Among 11 crystals of space group R-3m that contain chlorine, the aim is to find one whose maximum zone-centre phonon frequency without LO shift equals 117.2 cm⁻¹ to within 7.0 cm⁻¹. Candidates are calculated one after another with PET-MAD-S 1.6 in UPET.

The following table reports the mean nearest-neighbour distance of each candidate from earlier calculations.

| candidate | mean nearest-neighbour distance (Å) |
|---|---|
| K4TaGaCl12 | 2.542 |
| BaSrCl2F2 | 2.799 |
| K4TaInCl12 | 2.603 |
| K4BrCl3 | 3.167 |
| Ba2CuClO2 | 2.309 |
| CuBiCl4 | 2.430 |
| Ag4AsCl | 2.669 |
| BaCaCl2F2 | 2.736 |
| Tl2BrCl | 3.253 |
| BaMgCl2F2 | 2.613 |
| Na3Ag2Cl5 | 2.794 |

Among crystals of space group R-3m that contain chlorine, a larger mean nearest-neighbour distance mostly goes with a smaller value of maximum zone-centre phonon frequency without LO shift, according to earlier results. The search makes use of this. Starting with BaCaCl2F2, the maximum zone-centre phonon frequency without LO shift is found to be 282.5 cm⁻¹. The result lies above the target. The search therefore moves to K4BrCl3, whose mean nearest-neighbour distance is larger at 3.167 Å, and obtains 195.1 cm⁻¹. This result is too high, so the next candidate has a larger mean nearest-neighbour distance: Tl2BrCl, with 3.253 Å. It gives 121.5 cm⁻¹. The crystal therefore meets the requirement, and no further candidate is examined.